Which of 13 crystals that contain lithium has a minimum direct gap of 2.16 eV, within 0.20 eV? The candidates were calculated one at a time with r2SCAN in the unnamed code to answer this.

Earlier calculations give the formation energy of every candidate, and these values are collected in the following table.

```
candidate            formation energy (eV/atom)
Li8Se3O (Pm-3m)                          -1.445
NaLiCu2Se2 (Immm)                        -0.622
Li4CuAuSb2 (R3m)                         -0.525
KLiTa2O6 (R32)                           -2.860
Na3LiNb4O12 (C2)                         -2.699
LiTaS2 (P6_3/mmc)                        -1.220
LiCuIBr (P3m1)                           -1.040
Na5LiC6 (Imm2)                            0.050
Li3Ag5O4 (C2/m)                          -0.782
LiAl3As2Se2 (P-4m2)                      -0.935
NaLiS2 (P3m1)                            -1.023
LiTaO3 (R-3)                             -2.893
Li5BrCl4 (I4/mmm)                        -2.016
```

The choice of candidates was guided by a trend seen earlier for crystals that contain lithium: where the formation energy is higher, the minimum direct gap is mostly smaller.

1. The search begins with KLiTa2O6, which gives a minimum direct gap of 3.05 eV.
2. The value is too high, which points to a crystal with a higher formation energy, and Na3LiNb4O12, whose formation energy is -2.699 eV/atom, yields 4.33 eV.
3. With Na3LiNb4O12, the value moves away from the target rather than toward it, so the formation energy cannot be the whole story. The search therefore continues. To bring the value down, the search moves to a higher formation energy and takes Li8Se3O (-1.445 eV/atom), which gives 2.99 eV.
4. A linear estimate based on the last two results suggests a formation energy of about -0.668 eV/atom. The nearest remaining candidate is NaLiCu2Se2, at -0.622 eV/atom, with a result of 1.22 eV.
5. From a straight line through the last two results, the target should lie at a formation energy of about -1.059 eV/atom. Among the remaining crystals, LiCuIBr, at -1.040 eV/atom, is closest and gives 2.21 eV.

This crystal meets the target within the tolerance and ends the search.